Goal: the thickness of a film with (10-10) faces where AlN (wurtzite)'s band gap comes to 3.873 eV, within 0.010 eV. Calculations are done with HSE06@PBE in GPAW. The geometries used here were relaxed with another method, PBE. Runs are possible only at 8.1, 10.8, 13.5 and 16.3 Å.

First run: 16.3 Å. Result: 3.976 eV.

The first run sat at an end of the range. Its value was too high. So only the settings on one side are left. We try 10.8 Å next and get 3.879 eV.

This meets the target. At 10.8 Å the value is 3.879 eV.